**Finding the biaxial strain in its plane that gives Sb2Te3 (single layer) the wanted mean nearest-neighbour distance**

Problem: at which biaxial strain in its plane does the mean nearest-neighbour distance of Sb2Te3 (single layer) reach 2.9929 Å, to within 0.0030 Å? We answer this with LDA calculations in CP2K 2026.2. Keep in mind that calculations are available only at -3, -1.5, 0, +1.5 and +3 %, so the answer has to be one of these settings.

At -3 %, the first calculation yields 2.9784 Å. So far the result is too low. Recall that stretching a crystal usually moves its atoms apart. Following that, we try -1.5 % next and obtain 2.9920 Å. This meets the target of 2.9929 Å within the tolerance, so no further runs are needed.